**A search for density among crystals of two elements**

The aim is to find, among 10 crystals of two elements, one with a density of 6.60 g/cm³, give or take 0.20 g/cm³. Candidates are calculated one by one with vdW-DF in SIESTA 5.4.2.

The table below gives the known mean atomic mass of each candidate.

| candidate | mean atomic mass (u) |
|---|---|
| CaF2 (fluorite) | 26 |
| IrRu (P-3m1) | 147 |
| Nb3Te4 (P6_3/m) | 113 |
| NbO2 (rutile) | 42 |
| MgSe (rock salt) | 52 |
| Si3N4 (I-43d) | 20 |
| YMg3 (Fm-3m) | 40 |
| HfS2 (Pca2_1) | 81 |
| SiO2 (Pbcn) | 20 |
| PbF2 (fluorite) | 82 |

Among crystals of two elements, a higher mean atomic mass has mostly gone with a higher density in earlier results. That is used here to pick candidates. First up is MgSe, which gives 3.88 g/cm³. Since the value falls short, we turn to PbF2, with a higher mean atomic mass of 82 u. The result is 7.24 g/cm³. Using a linear estimate, a mean atomic mass of about 76 u should hit the target. The best match left is HfS2, with 81 u, and its result is 6.51 g/cm³. This crystal meets the target, so the search is done.